The search covers 9 crystals that contain aluminium. Its aim is a maximum zone-centre phonon frequency without LO shift of 325 cm⁻¹, within 5 cm⁻¹. Each step is one calculation with revPBE in GPAW 26.7.0.

Each candidate has a mean nearest-neighbour distance from earlier calculations. These values are collected in the table.

| candidate | structure | mean nearest-neighbour distance (Å) |
|---|---|---|
| Al2Mo | I4/mmm | 2.70 |
| InAlSb2 | P-4m2 | 2.76 |
| Al2Ru | I4/mmm | 2.62 |
| AlPd | CsCl type | 2.68 |
| AlBiSb2 | P-4m2 | 2.82 |
| Al2AsP | P-4m2 | 2.43 |
| VAl2 | P6/mmm | 2.59 |
| AlCo | CsCl type | 2.49 |
| Al3As2P | Imm2 | 2.43 |

For crystals that contain aluminium, the mean nearest-neighbour distance and the maximum zone-centre phonon frequency without LO shift tend to move in opposite directions. A larger mean nearest-neighbour distance usually means a lower maximum zone-centre phonon frequency without LO shift. The search uses this pattern. The search starts with AlPd. The result is 221 cm⁻¹. The target is higher. Hence AlCo is tried, whose mean nearest-neighbour distance is smaller at 2.49 Å. Its value is 323 cm⁻¹. This crystal meets the target of 325 cm⁻¹. The search ends here.